Protocol: finding a chosen longitudinal speed of sound within a set of crystals of two elements

The task is to find, among 10 crystals of two elements, one with a longitudinal speed of sound of 5.27 km/s ± 0.20 km/s. Candidates are calculated one after another with PBEsol in the unnamed code.

For every candidate, the mean atomic mass is known in advance:

| candidate | mean atomic mass (u) |
|---|---|
| AgSn3 (P-6m2) | 116.00 |
| LaS (rock salt) | 85.48 |
| V2Mo (cubic Laves) | 65.94 |
| PbO (rock salt) | 111.60 |
| CrSi2 (I4/mmm) | 36.06 |
| Si7Sn (Pmm2) | 39.41 |
| Si5Ge3 (Pmm2) | 44.79 |
| GdAs (rock salt) | 116.09 |
| Al4Pt (I4/mmm) | 60.60 |
| ScAl2 (cubic Laves) | 32.97 |

A guide for the search comes from earlier results for crystals of two elements. Within this group, a higher mean atomic mass mostly goes with a lower longitudinal speed of sound. Starting with PbO, the calculated longitudinal speed of sound is 3.75 km/s. The result lies below the target, which points to a lower mean atomic mass. The next candidate is LaS, with 85.48 u, and it gives 5.07 km/s. The result matches the target of 5.27 km/s within the tolerance, and this crystal is the one sought. The search ends after two runs.